Which of 10 point defects in crystals that contain chlorine has a maximum gap near the Fermi level of 0.50 eV, within 0.10 eV, was determined by calculating the maximum gap near the Fermi level of the candidates one by one with PBE in VASP. The following table lists the candidates together with their change in volume per atom, taken from earlier calculations.

| candidate | crystal structure | defect | change in volume (%) |
|---|---|---|---|
| Sr2NCl | R-3m | 25% O | −2.206 |
| CaClF | Pmmn | 12.5% Se, +1.2% biaxial strain in the (100) plane | 0.891 |
| CuCl | zinc blende | S-doped, cell of 32 atoms | −0.005 |
| Cs2InAgCl6 | Fm-3m | Si-doped, cell of 40 atoms | −0.494 |
| NaBiCl2F2 | P4mm | Br-doped, cell of 24 atoms | 1.365 |
| TlCl | rock salt | I-doped, cell of 32 atoms | 2.078 |
| Cs2HfCl6 | Fm-3m | Te-doped, cell of 36 atoms | 2.213 |
| Cs2LiLuCl6 | Fm-3m | Sb-doped, cell of 40 atoms | 0.728 |
| Cu3TeS3Cl | R3m | O-doped, +0.8% biaxial strain in the (0001) plane, cell of 32 atoms | −2.355 |
| RbCl | R-3m | 6.25% Ba, +1% biaxial strain in the (111) plane | 2.282 |

For point defects in crystals that contain chlorine, earlier results indicate that the maximum gap near the Fermi level is mostly larger when the change in volume per atom is larger. This relation was applied in selecting the candidates.

The first candidate was I-doped TlCl, for which a maximum gap near the Fermi level of 2.43 eV was obtained.

Since the value exceeded the target, Si-doped Cs2InAgCl6, with a smaller change in volume per atom of −0.494 %, was calculated next, yielding 0.64 eV.

A crystal with a smaller change in volume per atom was required, since the result was too high. For Sr2NCl with 25% O, with −2.206 %, the calculation yielded 1.72 eV.

With Sr2NCl with 25% O, the result departed from the target despite the rule of thumb, so the change in volume per atom is evidently not decisive on its own. The search was then continued. As the value was too high, O-doped Cu3TeS3Cl was taken next because of its smaller change in volume per atom of −2.355 %. A value of 0.50 eV was obtained.

This crystal matches the target of 0.50 eV within the tolerance and was accordingly taken as the result of the search.